## Locating a crystal with a given volume per atom among crystals that contain gallium

Which of 14 crystals that contain gallium has a volume per atom of 52.424 Å³, to within 0.700 Å³? The volume per atom is calculated for one candidate at a time, with PBE in the unnamed plane-wave code.

For every candidate, the mean atomic mass is already known and is given in the following table.

| candidate | structure | mean atomic mass (u) |
|---|---|---|
| Ga2InP3 | I-4m2 | 57.86 |
| Al3Ga2As5 | Imm2 | 59.50 |
| GaS3 | P6/mmm | 41.48 |
| Ga4AsP3 | P-4m2 | 55.84 |
| GaAs3 | P6/mmm | 73.62 |
| GaInPdSe2 | P4/mmm | 89.78 |
| GaSb3 | P4/mmm | 108.75 |
| Ga2Sn2O3 | P4mm | 60.69 |
| Ga5Sb2As3 | I-4m2 | 81.69 |
| GaTl5 | P6/mmm | 181.94 |
| Sc2GaN3 | P4mm | 33.61 |
| GaBTe3 | P4mm | 92.67 |
| GaAg3S2 | P6/mmm | 76.24 |
| Ga2O | P4/mmm | 51.81 |

Among crystals that contain gallium, a higher mean atomic mass has mostly gone with a larger volume per atom in earlier results. This helps us decide which candidate to try.

1. For GaBTe3, the first candidate, the calculated volume per atom is 35.829 Å³.
2. The result is below the target, so we move to a crystal with a higher mean atomic mass. We choose GaTl5 (181.94 u), which gives 52.416 Å³.

The target of 52.424 Å³ is met within the tolerance, so this is the crystal we wanted.